To settle which biaxial strain in the (001) plane yields a mean nearest-neighbour distance of 2.668 Å for CuAgHgSnTe4 (I-4), within 0.001 Å, a series of r2SCAN calculations was run in VASP. Runs are available at 0, +0.75, +1.5 and +2.25 % and at no other settings.

At 0 %, the opening run comes out at 2.662 Å.
So far the result is too low. Physics offers a guide here: stretching a crystal usually moves its atoms apart. Following that hint, the next run uses +1.5 % and yields 2.676 Å.
On a linear estimate, the target lies at about +0.64 %. The nearest setting that can be used is +0.75 %, and it gives 2.669 Å.
This result is close enough to the target of 2.668 Å, and the search stops.

Gathered in one place, the runs look like this, listed from first to last.

```
strain (%)	mean nearest-neighbour distance (Å)
0	2.662
1.5	2.676
0.75	2.669
```